Finding the pressure that gives ZnSnO2 (Pm) a target lattice parameter c

For ZnSnO2 (Pm), we search for the pressure that gives a lattice parameter c of 10.67 Å within 0.02 Å, using r2SCAN in VASP. A run is possible at 0, 4, 8 and 16 GPa, and at no setting in between or beyond.

At 0 GPa, the first calculation yields 11.02 Å.
Because the value is too high and pressure usually shortens the lattice parameters, the search chooses 8 GPa next. That run returns 10.82 Å.
A linear estimate from the last two runs puts the target near 14.0 GPa. We run at 16 GPa, the closest setting available, and obtain 10.67 Å.
The target, 10.67 Å, is reached within the tolerance, and the search stops.